Determination of the share of C replaced by Si at which CN (Pnnm) attains a specified mean nearest-neighbour distance

The question considered is which share of C replaced by Si brings the mean nearest-neighbour distance of CN (Pnnm) to 1.531 Å, with a tolerance of 0.020 Å. It is answered by r2SCAN calculations in VASP. The search is restricted to the computed settings, namely 0, 25, 50, 75 and 100 %.

At 100 %, the initial calculation yields 1.738 Å.

A value that is too high at the outermost setting leaves only one direction open. This was the outcome of the first run, and the search continued with 50 %, which gave 1.538 Å. The result is close enough to 1.531 Å, so no further runs are needed. The search took two runs.